At which pressure does the electronic permittivity of BaTiO3 (Amm2) come to 6.296, within 0.030? I tried to answer this with PBEsol calculations in VASP. I could only run the calculations at 0, 2.5, 5 and 10 GPa, so the answer has to come from those settings.

I started at 0 GPa and got 6.136. Because I had started at an extreme setting and fallen short, there was only one direction left to go. I moved to 2.5 GPa and obtained 6.306. That result lies within the tolerance, so two runs were all it took.